This section determines the pressure that gives PbSb2O6 (P-31m) a density of 6.93 g/cm³, within 0.02 g/cm³, from PBE calculations in VASP. The available settings are limited to 0, 1.5, 3, 4.5 and 6 GPa.

At 1.5 GPa, the first calculation yields 6.73 g/cm³. So far the result is too low. From physics, pressure raises the density. This points to 4.5 GPa, and the run gives 6.94 g/cm³. With 6.94 g/cm³ at 4.5 GPa, the target of 6.93 g/cm³ is met. Between the runs, exactly 6.93 g/cm³ corresponds to roughly 4.36 GPa.